Tuning the volume per atom of Ca2Hg3Ge (R-3m) by strain along [11-20] under uniaxial stress

The aim is to determine at which strain along [11-20] under uniaxial stress the volume per atom of Ca2Hg3Ge (R-3m) reaches 25.386 Å³, within 0.001 Å³. This is addressed with calculations at the PET-OMat-S level in UPET 0.3.1. Calculations are available only at 0, +1, +2 and +3 %.

At +1 %, the starting point, the calculation gives 25.321 Å³. The value obtained so far is too low. Since stretching a crystal usually gives it more volume, the next setting is +3 %, which gives 25.386 Å³. This lies within the tolerance, and no further runs are required.